Among 11 crystals of space group P312, a crystal with a formation energy of -1.84 eV/atom, to within 0.09 eV/atom, was sought. Candidates were calculated one after another with MACE-MPA-0, using MACE. The table below gives the mean nearest-neighbour distance of every candidate, as known from previous calculations.

```
candidate  mean nearest-neighbour distance (Å)
TaAl10W                                 2.7391
TiAl10W                                 2.7452
NbAl10W                                 2.7396
LuTiSeO6                                1.9813
LuTiSO6                                 1.8184
LuTiTeO6                                2.0271
BaNbAsO6                                1.9869
SrBiSbO6                                2.1000
InAg5SbO6                               2.1535
CaNbAsO6                                1.9461
Ta6CN2                                  2.1693
```

Among crystals of space group P312, a larger mean nearest-neighbour distance had been found mostly to go with a higher formation energy in earlier results. The search made use of this trend.

Starting with NbAl10W, the calculation gave -0.21 eV/atom. To lower the result, a candidate with a smaller mean nearest-neighbour distance was selected, namely InAg5SbO6 (2.1535 Å). It gave -0.86 eV/atom. As the value exceeded the target, the next candidate was LuTiSO6, whose mean nearest-neighbour distance was smaller at 1.8184 Å. The result was -2.36 eV/atom. By a linear estimate from the two latest results, the target corresponds to a mean nearest-neighbour distance of about 1.9346 Å. The closest remaining candidate, CaNbAsO6 at 1.9461 Å, yielded -2.38 eV/atom. Contrary to the rule of thumb, the calculation for CaNbAsO6 led away from the target. The mean nearest-neighbour distance was therefore not a complete guide. To raise the result, a candidate with a larger mean nearest-neighbour distance was selected, namely SrBiSbO6 (2.1000 Å). It gave -1.81 eV/atom. This crystal matched the target of -1.84 eV/atom, and the search ended after five runs.